At which strain along [0001] under uniaxial stress does the volume per atom of SrCaTeS (R3m) reach 30.26 Å³, within 0.03 Å³? Calculations with PBE in GPAW should answer this. Calculations can be done at -2, -1, 0, +1 and +2 % and at no other setting.

Run one is at +2 % and yields 30.40 Å³. We are too high at the moment. Since stretching a crystal usually gives it more volume, +1 % is the sensible next step. It comes out at 30.26 Å³. Good enough. The search is finished.